Finding a target band gap among crystals that contain indium

Our goal is a band gap of 2.097 eV, within 0.080 eV, among 15 crystals that contain indium. We compute the band gap of one candidate after another with WC in PySCF. All structures here are relaxed beforehand with PBEsol.

The mean atomic mass is known for all candidates. The table collects it.

```
candidate,mean atomic mass (u)
LaIn2SbO6 (P-3m1),59
Al2Ga2InAs3P2 (Pm),59
NbInO4 (Cmmm),45
Al5InAs6 (Cm),58
InAs (zinc blende),95
Cs2InAgBr3Cl3 (Fmm2),83
AlGaIn2O6 (R3),42
In2TeS (Pmn2_1),97
Al2In3As3P2 (Cm),69
Al3InSb4 (P-43m),85
ScInN2 (P3m1),47
InB5As6 (Cm),52
Cs2InAgBrCl5 (I4mm),75
GaIn3N4 (P-43m),59
Cs2InAgCl6 (Fm-3m),70
```

For crystals that contain indium, earlier results link a higher mean atomic mass to a smaller band gap in most cases. We let this steer the search.

For LaIn2SbO6, our first candidate, the band gap is 0.716 eV.

That is too low, so we turn to a crystal with a lower mean atomic mass: AlGaIn2O6, with 42 u. It gives 2.042 eV.

With this crystal the search is complete after two runs, since it is the one we are looking for.